The in-plane stress of Ba2ZnSb2 (Ibam) was calculated with SIESTA at the PBE level for several values of the biaxial strain in the (001) plane, until a value of −0.457 GPa was reached within 0.080 GPa. The search is limited to the values -1, -0.5, +0.5 and +1 %, at which calculations can be performed.

At +0.5 %, a value of 0.394 GPa was obtained. The value obtained so far was too high. Since more stretching needs more tensile stress, the search moved to −1 %, which gave −0.899 GPa. A linear estimate based on the last two results places the target near −0.49 %. The closest available setting is −0.5 %, at which −0.437 GPa was obtained. Agreement within the tolerance was thereby reached after three runs, and the search was ended.